### Tuning the volume per atom of WMoO6 (Amm2) by biaxial strain in the (001) plane

We look for the biaxial strain in the (001) plane that brings the volume per atom of WMoO6 (Amm2) to 13.98 Å³, to within 0.03 Å³, calculating with r2SCAN in the unnamed plane-wave code. Only the settings -2, -1, 0, +1 and +2 % were available for the calculations.

At 0 %, the first calculation gives 14.10 Å³. The value so far is too high. Since stretching a crystal usually gives it more volume, the next setting should lie on the side that corrects this, so we try −2 %, which gives 13.84 Å³. The straight line through the last two points meets the target at roughly −0.9 %. At −1 %, the closest available setting, the result is 13.96 Å³. That is close enough to the target of 13.98 Å³, and the search stops after three runs.